Lattice parameter c of MoTe2O9 (P-3m1) as a function of pressure

The lattice parameter c of MoTe2O9 (P-3m1) depends on the pressure. The setting at which it reaches 6.57 Å, within 0.01 Å, is located here by calculations with PET-OMAD-S in UPET. The available settings are restricted to 0, 5, 10 and 15 GPa, and no intermediate values can be computed.

Starting at 0 GPa, one obtains 6.70 Å.

At this stage the result is too high. It is known that pressure usually shortens the lattice parameters, and the search therefore moves to 10 GPa, where the value is 6.57 Å. It agrees with the target of 6.57 Å within the tolerance, which concludes the search.